### Which of the crystals of space group P31m has the required band gap

Which of 12 crystals of space group P31m has a band gap of 3.259 eV, within 0.090 eV? We calculated the band gap for one candidate at a time with PBEsol+D3 in SIESTA 5.4.2. The table gives the mean nearest-neighbour distance of each candidate, taken from earlier calculations.

| candidate | mean nearest-neighbour distance (Å) |
|---|---|
| Mg5CdS6 | 2.4502 |
| Al5InN6 | 1.9063 |
| Cd5HgSeS5 | 2.5148 |
| Al5InP6 | 2.3795 |
| Cd6SeS5 | 2.5118 |
| Cd6Se5S | 2.5673 |
| MgCd5S6 | 2.4802 |
| AlGa3In2N6 | 1.9497 |
| Zn6Te3SeS2 | 2.4141 |
| Al5InAs6 | 2.4713 |
| Al5InSb6 | 2.6750 |
| ZnCd5SeS5 | 2.4371 |

Going by earlier results for crystals of space group P31m, candidates with a larger mean nearest-neighbour distance should mostly have a smaller band gap, so the choice is made on that basis. The first candidate is Cd6SeS5, with a band gap of 1.238 eV. The result is below the target, so we moved to AlGa3In2N6, whose mean nearest-neighbour distance is smaller at 1.9497 Å. It gives 1.303 eV. Below the target, hence a smaller mean nearest-neighbour distance: Al5InN6, with 1.9063 Å, gives 3.200 eV. That identifies the crystal sought, and no further candidates are needed.